The band gap of crystals that contain gallium and the selection of a candidate

The question here is which of 14 crystals that contain gallium has a band gap of 1.861 eV, within 0.100 eV. The band gap is calculated for one candidate at a time with LAK in VASP. Relaxed structures were taken from a prior step with r2SCAN.

Already known for all candidates, the mean atomic mass is collected in the table below.

| candidate | mean atomic mass (u) |
|---|---|
| AlGaIn3As4P (Cm) | 77.2 |
| GaHgRe2 (P4/mmm) | 160.7 |
| AlGaAsN (P3m1) | 46.4 |
| Ga5As4P (Imm2) | 67.9 |
| Ga3P2N (P3m1) | 47.5 |
| AlGaIn2Sb4 (Cm) | 101.7 |
| AlGaIn3P5 (R3m) | 59.6 |
| Al3Ga2As4P (Imm2) | 55.1 |
| KGaTe2 (I-42d) | 91.0 |
| NaGaF4 (Cmcm) | 28.1 |
| GaAlN2 (R3m) | 31.2 |
| AlGa2InAs2N2 (Cm) | 57.4 |
| Al5GaAs3P3 (P3m1) | 43.5 |
| Y4AlGaN6 (Cm) | 44.7 |

Earlier results for crystals that contain gallium show that those with a higher mean atomic mass mostly have a smaller band gap. This guides the choice among the candidates.

The first candidate is AlGaAsN, with a band gap of 0.000 eV. With the value too low, NaGaF4 follows, having a lower mean atomic mass of 28.1 u. It gives 5.948 eV. Drawing a straight line through the last two results places the target near a mean atomic mass of 40.7 u. The closest remaining candidate is Al5GaAs3P3, with 43.5 u, which yields 1.888 eV. The tolerance is satisfied, which identifies this crystal as the one the search was looking for.